The question addressed here is which of 10 crystals that contain oxygen reaches an effective hole mass of 0.691 mₑ, with a tolerance of 0.040 mₑ. It is answered by calculating the effective hole mass with r2SCAN+D3(BJ)-ATM in the unnamed code, candidate by candidate. For each candidate, the band gap is available from earlier work and appears in the table below.

```
candidate,structure,band gap (eV)
ZnO,wurtzite,1.248
HfSiGeSnO8,Imm2,2.850
Zr4S5O3,Pm,1.021
ZrHf3O8,P1,4.668
ZnCdC2O6,R-3,3.997
LuNbO4,P-4m2,1.746
Li3Al2GaO6,C2/m,6.238
HfSi2GeO8,Pm,2.537
Bi4S3O3,C2,1.250
Mg4Zn3O7,C2/m,3.012
```

For crystals that contain oxygen, previous results show a tendency for the effective hole mass to be larger where the band gap is larger. This is used to guide the search. The first candidate is ZnCdC2O6, whose effective hole mass comes out as 1.720 mₑ. That is too high, so the next candidate has a smaller band gap: Zr4S5O3, at 1.021 eV. It gives 0.671 mₑ. This crystal therefore meets the target of 0.691 mₑ within the tolerance and is the one sought.